Among 10 crystals of space group R-3, I looked for one with a maximum zone-centre phonon frequency without LO shift of 657.18 cm⁻¹ (within 40.00 cm⁻¹), calculating candidates one by one with PET-MAD-S 1.6 in UPET.

The candidates and their known mean atomic masses are as follows.

```
candidate,mean atomic mass (u)
Pt2Bi3Sb,190
VAuO3,59
TeSO6,32
C,12
TiZnBr6,74
MgHfF6,40
HfMoH2O6,37
PdSnCl6,55
CuAuSn2,124
Li2NbSbO6,32
```

Among crystals of space group R-3, a higher mean atomic mass has generally gone together with a lower maximum zone-centre phonon frequency without LO shift in earlier results. The selection here is guided accordingly.

The first candidate is HfMoH2O6, with a calculated maximum zone-centre phonon frequency without LO shift of 1310.42 cm⁻¹. The value is too high. Moving to a higher mean atomic mass, the next candidate was CuAuSn2, with 124 u, and it gave 208.63 cm⁻¹. Draw a straight line through the last two points. It reaches the target at a mean atomic mass of roughly 89 u. TiZnBr6, at 74 u, is the closest match left. It gives 231.83 cm⁻¹. Since the result is below the target, I chose a crystal with a lower mean atomic mass, namely MgHfF6 (40 u), which gave 649.31 cm⁻¹. With this result, the crystal sought has been found, after four runs.